## Which of the crystals that contain scandium has the wanted formation energy

The question was which of 9 crystals that contain scandium had a formation energy of -2.725 eV/atom, within 0.060 eV/atom. We calculated the formation energy one candidate at a time, with MS0 in VASP.

The mean atomic mass was already known for every candidate. It is listed below.

| candidate | structure | mean atomic mass (u) |
|---|---|---|
| ScAuO2 | P6_3/mmc | 68.48 |
| Sc3CuO | Pm-3m | 42.88 |
| Sc3ZnO | Pm-3m | 43.25 |
| ScGaO3 | R-3c | 32.54 |
| MgSc3O | Pm-3m | 35.03 |
| LiScO2 | P6_3/mmc | 20.97 |
| CuScO2 | P6_3/mmc | 35.12 |
| RbScO2 | P6_3/mmc | 40.61 |
| Sc2AgAsSe2 | I-4m2 | 71.77 |

For crystals that contain scandium, earlier data linked mean atomic mass and formation energy. A higher mean atomic mass mostly came with a higher formation energy. That guided which candidate we tried. The first candidate was Sc2AgAsSe2. Its formation energy came out as -1.021 eV/atom. This was too high. We picked CuScO2, with a lower mean atomic mass of 35.12 u. The result was -2.554 eV/atom. The linear estimate gave a mean atomic mass of about 31.03 u. ScGaO3, at 32.54 u, was the nearest candidate left. Its result was -2.718 eV/atom. This was the one. It met the target of -2.725 eV/atom, and the search ended after three runs.